We search 12 crystals of space group I4/mmm for a density of 16.5 g/cm³ within 0.4 g/cm³. The density of each candidate is calculated separately with LDA in VASP.

For all candidates, the mean atomic mass is known in advance, as listed below.

| candidate | mean atomic mass (u) |
|---|---|
| LaN2 | 55.64 |
| Ba2Cu3Cl2O4 | 54.56 |
| Ta3Cu4 | 113.86 |
| Al3W | 66.20 |
| Ba2GaFeO4F2 | 50.22 |
| Sc2BC2 | 24.95 |
| Sr2ZrO4 | 47.21 |
| SrAl2Ag2 | 71.46 |
| Sn4Pb4TeSe3S4 | 112.27 |
| Bi2TeO2 | 115.51 |
| TaNb2W5 | 160.75 |
| Cu | 63.55 |

We rely on a trend found in earlier results for crystals of space group I4/mmm. A higher mean atomic mass there mostly comes with a higher density. This trend informs which candidate to try.

The first calculation, for Sn4Pb4TeSe3S4, gives 7.2 g/cm³.

This result is too low, so the next candidate should have a higher mean atomic mass. It is TaNb2W5, with a mean atomic mass of 160.75 u, and gives 16.6 g/cm³.

The target is met by TaNb2W5, at 16.6 g/cm³. In total, two runs were made.